Exercise: at which biaxial strain in the (001) plane does the density of YSc2In3N6 (Cm) reach 6.710 g/cm³, within 0.020 g/cm³? We answer this with calculations using MACE-MPA-0 in MACE 0.3.16. Calculations are available only at -2.4, -1.2, 0, +1.2 and +2.4 %.

We start at -1.2 %. The result is 6.628 g/cm³. The value so far is too low. We know that stretching a crystal usually lowers its density. So the next setting is -2.4 %, on the side this points to. It gives 6.701 g/cm³. The result lies within the tolerance. We are done after two runs.